Calculations with GFN1-xTB in tblite 0.8.0 were run on one candidate at a time to find which of 12 crystals of four elements had a shear modulus of 35.58 GPa, within 0.30 GPa.

The following values of volume per atom, one per candidate, came from earlier calculations.

<table>
<tr><th>candidate</th><th>volume per atom (Å³)</th></tr>
<tr><td>Al4GaInP6 (Cm)</td><td>22.31</td></tr>
<tr><td>Ga5SbAs3P (Cm)</td><td>24.59</td></tr>
<tr><td>Al2Ga6As7P (P3m1)</td><td>23.22</td></tr>
<tr><td>GaB4P2N3 (R3m)</td><td>9.67</td></tr>
<tr><td>YGa6InN8 (P-42m)</td><td>12.96</td></tr>
<tr><td>Al2Ga4SbAs5 (P3m1)</td><td>24.06</td></tr>
<tr><td>Ga5InAs3P3 (P31m)</td><td>23.40</td></tr>
<tr><td>W2Mo2SeS7 (Cm)</td><td>17.53</td></tr>
<tr><td>AlGaInP3 (Pm)</td><td>23.09</td></tr>
<tr><td>Al5AsP3N (Imm2)</td><td>19.47</td></tr>
<tr><td>AlGa5As5N (Pm)</td><td>21.47</td></tr>
<tr><td>Ga4InAs4P (I-4)</td><td>23.87</td></tr>
</table>

The choice was guided by earlier results for crystals of four elements: in most of them, a larger volume per atom came with a lower shear modulus. Starting with W2Mo2SeS7, the result was 31.12 GPa. Being too low, the value called for a crystal with a smaller volume per atom. YGa6InN8, at 12.96 Å³, was chosen and gave 35.63 GPa. The tolerance was met with this crystal, and the search ended.